The task is to find the shear strain between [001] and [010] at which V2B3 (Cmcm) has a mean nearest-neighbour distance of 1.947 Å, give or take 0.001 Å. We use PET-OMat-S in UPET and try one setting after another. Only 0, +1.5, +3 and +4.5 % are available as settings for the runs, and any answer must be chosen from among them.

At +4.5 %, the starting point of the search, the result is 1.932 Å. Since the first run sat at the edge of the available settings and its value was too low, all remaining candidates lie on one side. Of these, +3 % comes next, and it gives 1.937 Å. A straight line through the last two runs reaches the target at about 0.0 %. The nearest setting available is 0 %, and it gives 1.947 Å. This is close enough to 1.947 Å to count as a match, so no further runs are needed. In total we made three runs.